Using PBE0 in VASP 6.6.1, I search for the biaxial strain in the (001) plane at which the minimum direct gap of InBi3Se3S3 (R3m) equals 1.643 eV, within 0.010 eV. All structures come from an earlier relaxation with PBE+D3(BJ). I can only run the calculation at the following settings: -2, -1, 0 and +1 %.

I start with a run at 0 % and obtain 1.569 eV.

Since the result lies below the target and one run says nothing about the direction, I add a run at +1 %, which gives 1.491 eV.

From the last two runs, a straight line suggests about -0.9 %. I take -1 %, the nearest available setting, which gives 1.650 eV.

That is close enough to the target of 1.643 eV, and I stop after three runs.